### Screening crystals that contain indium for a target band gap

The search is for a crystal among 12 crystals that contain indium whose band gap is 1.132 eV within 0.070 eV. Calculations with r2SCAN+D3(BJ) in GPAW are done for one candidate at a time. All structures were relaxed with PBEsol before these calculations were carried out.

The mean atomic mass is already known for every candidate and is listed below.

| candidate | structure | mean atomic mass (u) |
|---|---|---|
| InTlTe5 | C2 | 137 |
| Ga2InAsP2 | P3m1 | 65 |
| In6PN5 | Cm | 66 |
| Ga2InP3 | I-4m2 | 58 |
| Al2Ga3InAs6 | Cm | 69 |
| AlInP2 | R3m | 51 |
| GaInAsN | Pmc2_1 | 68 |
| In4As3P | P-43m | 89 |
| AgInTe2 | R3m | 119 |
| In3SbAsP | Cm | 95 |
| InAlN2 | Pmc2_1 | 42 |
| AlIn2N3 | Cmc2_1 | 50 |

Among crystals that contain indium, band gap mostly falls as mean atomic mass rises according to earlier results. This trend was used to pick the next candidate.

The first candidate is AgInTe2, for which a band gap of 0.000 eV is obtained.

As the result is below the target, Al2Ga3InAs6 was chosen next for its lower mean atomic mass (69 u). This gives 1.014 eV.

The linear estimate based on the last two points gives a mean atomic mass of about 63 u. Among the candidates not yet calculated, Ga2InAsP2 is closest at 65 u. It gives 1.083 eV.

This is therefore the crystal that was being looked for, with the target of 1.132 eV met within tolerance.